In this example we search for a value of the biaxial strain in the (111) plane. At that value, the density of PdSe2 (Pa-3) should be 7.241 g/cm³, give or take 0.005 g/cm³. We use MACE-MPA-0 in MACE 0.3.16 for every run. Keep in mind that only a few settings are available. They are -1.5, -1, -0.5 and 0 %.

We begin at -1.5 %. The first run gives 7.276 g/cm³. The current value is too high. Here the physics helps, since stretching a crystal usually lowers its density. The next setting is therefore -0.5 %. It gives 7.203 g/cm³. Let us use a straight line through the last two results. It suggests about -1.02 %. The closest setting we can run is -1 %. The result there is 7.240 g/cm³. The result is close enough to the target of 7.241 g/cm³. We can stop the search now.